The question considered here is at which share of Sb replaced by Bi the band gap of GeSb2Te4 (Cm) reaches 0.292 eV, to within 0.001 eV. It is answered by calculations with rev-vdW-DF2 in VASP. The available settings are restricted to 0, 25, 50, 75 and 100 %, and no intermediate values can be computed.

The initial run is made at 25 %. It gives 0.253 eV. This is too low. Since a single run does not show in which direction to proceed, a second run is made at 0 %. It gives 0.245 eV.

As the previous change moved the result away from the target, the search turns to the other side, to 50 %. The value there is 0.292 eV. It agrees with the target of 0.292 eV within the tolerance, which concludes the search.